### The volume per atom of WMoSe2S2 (Cm) as a function of the biaxial strain in the (100) plane

We seek the biaxial strain in the (100) plane at which WMoSe2S2 (Cm) attains a volume per atom of 18.344 Å³, within 0.030 Å³, using LDA calculations in SIESTA. Calculations are, however, available only at -1, -0.5, 0, +0.5 and +1 %, so the answer must be drawn from these settings alone.

The first run, at 0 %, gives 18.494 Å³. It is known that stretching a crystal usually gives it more volume. As the result obtained so far is too high, the search moves accordingly to -1 %, where the value is 18.215 Å³. A straight line through the last two runs reaches the target at about -0.54 %. The nearest available setting is -0.5 %, which gives 18.355 Å³. The result lies within the tolerance, so no further runs are needed.